## Searching crystals that contain nitrogen for a chosen density

To find which of 9 crystals that contain nitrogen reaches a density of 1.04 g/cm³, to within 0.20 g/cm³, the candidates go through PBEsol calculations in VASP 6.6.1 one at a time. The mean atomic masses of all candidates are known from the start:

```
candidate  structure  mean atomic mass (u)
AlN        CsCl type                    20
GaIn3N4        I-43m                    59
BH12C3N          R3m                     4
CsN        rock salt                    73
K2PtC6N6       P-31m                    29
BiN           P4/nmm                   111
V2N3           P-3m1                    29
Si2N          I4/mmm                    23
ScAl3N4          P-1                    23
```

Earlier results for crystals that contain nitrogen show that those with a higher mean atomic mass mostly have a higher density. This guides the choice of the next candidate.

First up is BiN, which gives 9.50 g/cm³. The value is above the target, so the next choice is BH12C3N, with a lower mean atomic mass of 4 u, and it gives 0.90 g/cm³. This is the crystal the search was looking for, found after two runs.